# Data on ScRu (CsCl type): share of Sc replaced by Ti and the resulting heat capacity at 300 K

The question is which share of Sc replaced by Ti gives ScRu (CsCl type) a heat capacity at 300 K of 23.6 J/(K·mol of atoms), within 0.1 J/(K·mol of atoms). It is answered by calculations with PBEsol, carried out in VASP. Calculations are available only at the following settings: 0, 25, 50, 75 and 100 %.

The first setting tried is 25 %, and the value there is 24.0 J/(K·mol of atoms). Too high so far. To find out which way to move, a second run is made at 0 %, and it yields 24.3 J/(K·mol of atoms). The last two runs, joined by a straight line, point to about 58 %. The nearest setting that can be used is 50 %, giving 23.6 J/(K·mol of atoms). As this falls within the tolerance, the search is complete.